We searched 8 crystals that contain gallium for a minimum direct gap of 1.04 eV within 0.03 eV, running revPBE+D3(BJ) in CP2K on one candidate at a time. All structures had first been relaxed with PBEsol. Each candidate's mean atomic mass, known beforehand, is listed here.

```
candidate,structure,mean atomic mass (u)
AlGa3O6,Cm,33
Al3GaInSb5,Imm2,87
Al3GaInAs5,Imm2,64
GaCu2BSe4,I-4,65
Al4GaSbAs4,R3m,60
Al3GaInP5,Imm2,42
SrGa2As2,P2_1/c,75
KGaTeS,R3m,67
```

Earlier results for crystals that contain gallium showed that those with a higher mean atomic mass mostly had a smaller minimum direct gap, and this guided the choice.

We started with GaCu2BSe4, which gave 0.96 eV. Since the result was too low, we chose Al3GaInAs5, with a lower mean atomic mass of 64 u. It gave 1.03 eV. This crystal was the one sought, which ended the search.